The task is to find, among 12 crystals that contain barium, one with a mean nearest-neighbour distance of 2.28 Å, to within 0.01 Å. Each candidate needs its own SevenNet-l3i5 calculation in SevenNet.

Here is the known mean atomic mass of each candidate.

| candidate | structure | mean atomic mass (u) |
|---|---|---|
| BaSrPrSbO6 | F-43m | 58.36 |
| BaSrTi2O6 | Pmm2 | 41.67 |
| BaRu2SnO6 | P4/mmm | 55.42 |
| BaZnSeO | Pm | 74.42 |
| Ba2TiMoO6 | Fm-3m | 51.45 |
| Ba2CdWO6 | Fm-3m | 66.69 |
| BaSiF6 | R-3m | 34.93 |
| BaHgS2 | R-3m | 100.51 |
| BaSrZr2O6 | Pmn2_1 | 50.34 |
| Ba3Zr2TiO9 | P-3m1 | 52.42 |
| BaSc2HfO6 | R32 | 50.17 |
| Ba2TaRuO6 | P4/mmm | 65.27 |

Among crystals that contain barium, those with a higher mean atomic mass mostly have a larger mean nearest-neighbour distance in earlier results, and this guides our choice.

1. BaSrPrSbO6 comes first, with a mean nearest-neighbour distance of 2.25 Å.
2. That is too low, so the next candidate has a higher mean atomic mass: Ba2CdWO6, with 66.69 u. It gives 2.20 Å.
3. Contrary to the rule, Ba2CdWO6 moves away from the target. So the mean atomic mass is only part of the picture, and the search goes on. Since the value falls short of the target, BaZnSeO comes next, with a higher mean atomic mass of 74.42 u. It gives 2.28 Å.

That matches the target of 2.28 Å, and the search ends after three runs.